Tuning the transverse strain of Si2SnO6 (C222) by strain along [010] under uniaxial stress

For Si2SnO6 (C222) we search for the strain along [010] under uniaxial stress that gives a transverse strain of -0.903 % within 0.090 %. Each run is a rigid-ion Morse calculation in LAMMPS 22 Jul 2025. The setup allows runs at -2.4, -1.2, +1.2 and +2.4 % and at nothing in between.

We start at -1.2 % and get 0.441 %.
The value so far is too high. Since a crystal that is stretched in one direction usually shrinks across it, the next setting to try is +2.4 %, which gives -0.897 %.
That is within the tolerance, so the search ends here.